Which of 9 crystals of space group Cm has a volume per atom of 12.534 Å³ within 0.500 Å³? Candidates calculated in turn with PBE using VASP.

Candidates with their known mean atomic mass:

```
candidate	mean atomic mass (u)
Sc2AlBN4	22.97
Ga8SbAsP6	58.77
Si7Ge4Sn3	60.23
Ca2Ir2SO5	57.67
Zn3BeO4	33.64
Co2Ni3Cu	59.58
ZrHfC2	73.43
In4As3P	89.38
LuFe5Ni4Mo3	75.14
```

Earlier results for crystals of space group Cm show that a higher mean atomic mass mostly goes with a larger volume per atom. This guides the choice of candidates here.

First candidate: Si7Ge4Sn3. Volume per atom: 24.297 Å³. Above target, so lower mean atomic mass next: Sc2AlBN4, mean atomic mass 22.97 u, gives 11.405 Å³. Estimate by straight line: mean atomic mass ≈ 26.23 u. Next Zn3BeO4 (33.64 u): 10.912 Å³. Away from the target with Zn3BeO4, contrary to what mean atomic mass suggested. Continuing the search. To bring the result up, Ca2Ir2SO5 is calculated next, with a higher mean atomic mass of 57.67 u. It gives 12.813 Å³. This is the crystal sought. Search closed.